To find a crystal with a maximum gap near the Fermi level of 3.797 eV (within 0.100 eV) among 11 point defects in crystals that contain hafnium, I ran PBE calculations in Quantum ESPRESSO 7.5, one candidate after another.

Here are the changes in volume per atom of the candidates, as known from previous calculations:

<table>
<tr><th>candidate</th><th>crystal structure</th><th>defect</th><th>change in volume (%)</th></tr>
<tr><td>Hf3TiO8</td><td>P-43m</td><td>Si-doped, cell of 48 atoms</td><td>-0.61</td></tr>
<tr><td>Zr2HfTiO8</td><td>I-42m</td><td>V-doped, cell of 48 atoms</td><td>-0.03</td></tr>
<tr><td>HfSi2SnO8</td><td>I-4m2</td><td>Sc-doped, cell of 48 atoms</td><td>0.26</td></tr>
<tr><td>HfO2</td><td>P4_2/nmc</td><td>25% Sc</td><td>-2.80</td></tr>
<tr><td>HfTiSn2S8</td><td>C2/m</td><td>Sb-doped, cell of 24 atoms</td><td>8.32</td></tr>
<tr><td>HfSn3O8</td><td>P2/m</td><td>6.25% N</td><td>1.00</td></tr>
<tr><td>Ba3HfTi2O9</td><td>Pmm2</td><td>Cl-doped, cell of 30 atoms</td><td>6.82</td></tr>
<tr><td>HfSiC2</td><td>R3m</td><td>Sb-doped, +2.25% biaxial strain in the (0001) plane, cell of 28 atoms</td><td>1.58</td></tr>
<tr><td>Zr3HfO8</td><td>Amm2</td><td>Ta-doped, cell of 24 atoms</td><td>-0.67</td></tr>
<tr><td>Hf3GeO8</td><td>P-43m</td><td>16.7% Zr</td><td>0.24</td></tr>
<tr><td>HfGeSn2N4</td><td>Cm</td><td>V-doped, cell of 32 atoms</td><td>0.09</td></tr>
</table>

Among point defects in crystals that contain hafnium, a larger change in volume per atom usually goes with a smaller maximum gap near the Fermi level, at least in earlier results. That steered which candidates I picked.

The first candidate was Cl-doped Ba3HfTi2O9, with a maximum gap near the Fermi level of 2.363 eV. Too low, so I moved to a crystal with a smaller change in volume per atom, namely Sb-doped HfSiC2 (1.58 %), which gave 1.054 eV. The result for Sb-doped HfSiC2 moved away from the target, against the rule of thumb, so the change in volume per atom is clearly not all that counts. Since the result is below the target, I picked HfO2 with 25% Sc, whose change in volume per atom is smaller, at -2.80 %. It came out at 3.774 eV. This crystal fits the target, so no further candidates needed checking.